We sought which of 10 crystals of space group P3m1 that contain nitrogen has a shear modulus of 152 GPa, within 6 GPa, calculating the shear modulus one candidate at a time with PET-OMAD-S in UPET.

Earlier calculations provide the formation energy for every candidate, as summarized below.

```
candidate     formation energy (eV/atom)
ZrHfN2                            -1.924
NbMoCN                            -0.696
ZrTi2W3N6                         -1.025
AlGaIn4N6                         -0.282
ZrHf2MoN4                         -1.284
Al3AsPN                           -0.495
ZrHfTi2Nb2N6                      -1.686
ScGaInN3                          -0.662
Ga3AsPN                           -0.188
B3AsPN                            -0.095
```

For crystals of space group P3m1 that contain nitrogen, earlier results indicate that the shear modulus is mostly lower where the formation energy is higher. We use this to guide the choice.

Calculated first, ScGaInN3 has a shear modulus of 94 GPa. With the result below the target, we turned to ZrHf2MoN4, whose formation energy of -1.284 eV/atom is lower, and found 129 GPa. On a linear estimate from the two most recent results, the target corresponds to a formation energy near -1.693 eV/atom. The closest remaining candidate is ZrHfTi2Nb2N6, at -1.686 eV/atom. Its result is 138 GPa. As the result is too low, ZrHfN2 was taken next because of its lower formation energy, -1.924 eV/atom, and it gives 149 GPa. This crystal is therefore the one that was looked for, and the search ends after four runs.